**Finding the thickness of a film with (010) faces that gives CaCl2 (Pnnm) a chosen mean nearest-neighbour distance**

The aim is to find the thickness of a film with (010) faces at which the mean nearest-neighbour distance of CaCl2 (Pnnm) reaches 2.6781 Å, within 0.0020 Å. Calculations with PET-OMat-S in UPET answer this. Only the settings 6.5, 9.7, 13 and 16.2 Å are accessible in the calculations.

A first calculation is made at 13 Å. It yields 2.7183 Å.

The result lies above the target. To find the direction, a second run follows at 6.5 Å, giving 2.6779 Å. This value is within the tolerance. The search ends after two runs.